To find a density of states near the Fermi level of 0.993 states/eV per atom, within 0.030 states/eV per atom, among 12 crystals that contain tungsten, we calculate the density of states near the Fermi level of single candidates in turn, with PBE in GPAW 26.7.0. For every candidate the mean atomic mass is known beforehand, and we list it below.

```
candidate         mean atomic mass (u)
TiW (P4/mmm)                     115.9
WMo6 (C2/m)                      108.5
Ga4W (Immm)                       92.5
NbWO4 (I-4m2)                     56.8
WMoSi3Ge (P4mm)                   72.8
Sr2CuWS6 (Fm-3m)                  61.5
AlNiWMo (F-43m)                   91.4
CoWGe (P-62m)                    105.1
TaWC2 (R-3m)                      97.2
ZrTi2WSi4 (Pm)                    60.4
Ta2WSi6 (C222)                    79.4
TiTa2W3 (P2/m)                   160.2
```

A useful guide comes from earlier results for crystals that contain tungsten. Those with a higher mean atomic mass mostly have a higher density of states near the Fermi level, so we pick candidates with this in mind. We begin with AlNiWMo, for which the calculation gives 0.851 states/eV per atom. Since we are below the target, we choose a crystal with a higher mean atomic mass. CoWGe, at 105.1 u, gives 0.999 states/eV per atom. This crystal meets the requirement, which completes the search.